## Looking for a crystal with a chosen band gap among crystals of space group R-3 that contain oxygen

The question here was which of the 9 crystals of space group R-3 that contain oxygen reaches a band gap of 2.3 eV to within 0.1 eV. I used PBE in SIESTA and calculated the candidates one after the other. Earlier calculations give the formation energy for every candidate. I list them below.

| candidate | formation energy (eV/atom) |
|---|---|
| Ba2LaSbO6 | −2.5996 |
| Sc2SnPbO6 | −2.3863 |
| ScGaO3 | −2.6877 |
| Na2HfWO6 | −2.5917 |
| LiFePO4 | −1.9019 |
| ZnIn2SiO6 | −1.7616 |
| ZnIn2SnO6 | −1.4562 |
| ZnIn2GeO6 | −1.4596 |
| Na2WSnO6 | −1.9073 |

My choice was guided by a trend in earlier results for crystals of space group R-3 that contain oxygen: those with a higher formation energy mostly have a smaller band gap.

I started with ZnIn2SiO6, which gave 1.6 eV.

This was too low, so I chose a crystal with a lower formation energy next: Na2WSnO6, whose formation energy is −1.9073 eV/atom. It gave 2.3 eV.

I took this crystal as the answer, having made two runs.